**A screen of crystals with the rock-salt structure by minimum direct gap**

The task is to find, among 12 crystals with the rock-salt structure, one with a minimum direct gap of 4.6 eV, to within 0.2 eV. Each candidate is calculated separately with LDA in Elk 10.4.9. Before these calculations, the structures had been relaxed with another method, PBEsol.

The table below lists each candidate with its mean atomic mass, which is known in advance.

| candidate | mean atomic mass (u) |
|---|---|
| SrS | 59.84 |
| AlN | 20.49 |
| MgS | 28.18 |
| MgSe | 51.64 |
| PbS | 119.63 |
| CsH | 66.96 |
| CaO | 28.04 |
| SrO | 51.81 |
| BeO | 12.51 |
| PbTe | 167.40 |
| PbSe | 143.09 |
| GeTe | 100.11 |

Earlier data on crystals with the rock-salt structure show a tendency that helps here. Those with a higher mean atomic mass mostly have a smaller minimum direct gap, and the next candidate is chosen accordingly.

The search starts with BeO, which gives 8.8 eV. Because this is too high, we try PbS, which has a higher mean atomic mass (119.63 u), and obtain 0.2 eV. A linear estimate through the last two results gives a mean atomic mass of about 64.82 u. Next is CsH, with 66.96 u, the closest among the remaining candidates. The result is 1.9 eV. Because this is too low, we try AlN, which has a lower mean atomic mass (20.49 u), and obtain 5.6 eV. The last two points, on a straight line, reach the target at a mean atomic mass near 33.05 u. The nearest candidate still untried is MgS (28.18 u), which gives 3.6 eV. That is too low, so the next candidate has a lower mean atomic mass: CaO, with 28.04 u. It gives 3.8 eV. The search stops here without a result. Applied to the results so far, the rule used in this search narrows the mean atomic mass of the wanted crystal to the interval from 20.49 u to 28.04 u. No untried candidate lies in that interval. The closest computed value is 3.8 eV, which is that of CaO.